Minimum direct gap of CsRbPtCl6 (F-43m) as a function of pressure

The pressure is varied until the minimum direct gap of CsRbPtCl6 (F-43m) equals 1.64 eV to within 0.02 eV. Each run is a calculation with PBE in Quantum ESPRESSO. Calculations are available only at the following settings: 0, 1.5, 3, 4.5 and 6 GPa.

A first calculation is carried out at 0 GPa. It gives 1.94 eV.

At the extreme setting used first, the computed value is too high. The remaining settings lie on a single side, and 1.5 GPa is taken next. It gives 1.77 eV.

The straight line through the two latest results crosses the target at about 2.6 GPa. Accordingly, the next run is made at 3 GPa, the closest available setting. It gives 1.65 eV.

This is sufficiently close to 1.64 eV, and the search concludes at this point.